We are looking among 12 crystals of space group R3 for one with a band gap of 3.24 eV, give or take 0.10 eV. Each candidate is calculated separately with LDA in SIESTA 5.4.2. Before these calculations, the structures had been relaxed with r2SCAN. For all candidates the mean atomic mass is known in advance:

```
candidate  mean atomic mass (u)
Y2GaTlO6                     55
Hf2ZnCuO6                    58
AlGa3O6                      33
ZnCdGe2O6                    42
Si4GeSn3                     68
AlGa3S6                      43
TaNb5P6                      69
AlGa2InS6                    47
Si5SnC6                      28
LiTi2BiO6                    41
AlFe2BiO6                    44
NaZr2BiO6                    51
```

Among crystals of space group R3, a higher mean atomic mass has mostly gone with a smaller band gap in earlier results. That guides which candidate we try.

The first calculation, for Hf2ZnCuO6, gives a band gap of 0.00 eV. Too low, which points to a lower mean atomic mass. AlGa3O6, at 33 u, gives 3.30 eV. That is close enough to 3.24 eV. This crystal is the answer, and the search took two runs.